**Search for the shear strain between [010] and [100] that sets the mean nearest-neighbour distance of WMoN (P2/m)**

This section searches for the shear strain between [010] and [100] that gives WMoN (P2/m) a mean nearest-neighbour distance of 2.156 Å, with a tolerance of 0.001 Å. All runs use MACE-MPA-0, as implemented in MACE. Calculations are available only at 0, +1.5, +3 and +4.5 %.

At 0 %, the first run yields 2.159 Å. The value from the first run, at the end of the range, is too high. The search therefore continues on the one remaining side with +1.5 %, which yields 2.156 Å. The target value 2.156 Å is reached within the tolerance, which ends the search.